**Search for a target formation energy among crystals that contain tungsten**

The aim is a crystal among 9 crystals that contain tungsten whose formation energy is -0.818 eV/atom, within 0.060 eV/atom. The formation energy is obtained with PET-MAD-S 1.6 in UPET for one candidate after another. Earlier calculations give the mean nearest-neighbour distance for every candidate, as listed below.

| candidate | mean nearest-neighbour distance (Å) |
|---|---|
| RbKWCl6 (F-43m) | 2.618 |
| Zr2W3N5 (P-6m2) | 2.191 |
| ZrWGe4 (P2) | 2.660 |
| Zr2TiWSi8 (C222) | 2.583 |
| Ba3WS6 (Fm-3m) | 2.688 |
| IrW (P4/mmm) | 2.755 |
| TiIr2W (P4/mmm) | 2.731 |
| TaAl6W (P-6m2) | 2.730 |
| WMo3 (Immm) | 2.739 |

The choice among crystals that contain tungsten is guided by earlier results. Within crystals that contain tungsten, a larger mean nearest-neighbour distance mostly comes with a higher formation energy. IrW comes first and gives a formation energy of -0.249 eV/atom. The target lies below this value, so Zr2TiWSi8, at a smaller mean nearest-neighbour distance of 2.583 Å, is calculated next: -0.412 eV/atom. Too high, so the search moves to a smaller mean nearest-neighbour distance. Zr2W3N5, with 2.191 Å, gives -0.847 eV/atom. The crystal matches the target of -0.818 eV/atom. The search ends after three runs.